Among 11 crystals that contain lutetium, the one with a bulk modulus of 155.61 GPa is to be found, to within 3.00 GPa. The candidates are calculated one at a time in SIESTA with PBEsol.

For each candidate, the formation energy has been calculated before. The values are as follows.

```
candidate              formation energy (eV/atom)
Lu2MgGa (Heusler)                           -0.31
Lu3TlC (Pm-3m)                              -0.57
LuH2Cl (P6/mmm)                             -1.22
Lu2MgAl (Heusler)                           -0.24
LiLuF4 (P2/c)                               -3.84
Lu2ZnS4 (spinel)                            -1.70
RbLuTe2 (R-3m)                              -1.37
LuAuSn (half-Heusler)                       -0.80
Lu2MgIn (Heusler)                           -0.28
LuAuO2 (P6_3/mmc)                           -2.26
LuYO3 (P3m1)                                -3.67
```

From earlier results it is known that, for crystals that contain lutetium, the bulk modulus is mostly lower when the formation energy is higher. This rule, which is limited to crystals that contain lutetium, is followed here.

To begin with, the bulk modulus of LuAuSn is calculated. It is 98.77 GPa. The result lies below the target. For this reason LuAuO2 is taken next, as its formation energy is lower (-2.26 eV/atom). A value of 131.98 GPa is obtained. A straight line through the last two results puts the target at a formation energy of about -3.30 eV/atom. Of the remaining candidates, LuYO3 comes nearest, with -3.67 eV/atom, and gives 155.59 GPa. With this crystal the target is reached, so no further candidates need to be calculated.